For TaVO5 (I4mm), which pressure brings the mean nearest-neighbour distance to 1.794 Å? We accept a result within 0.002 Å. Calculations are done with PET-OMat-S, using UPET. Only 0, 4, 8 and 12 GPa can be used as settings.

The first run is at 0 GPa. It gives 1.829 Å. The current result is too high. We know that pressure usually brings the atoms closer together. So we move to 8 GPa. The result there is 1.795 Å. Close enough. The search stops after two runs.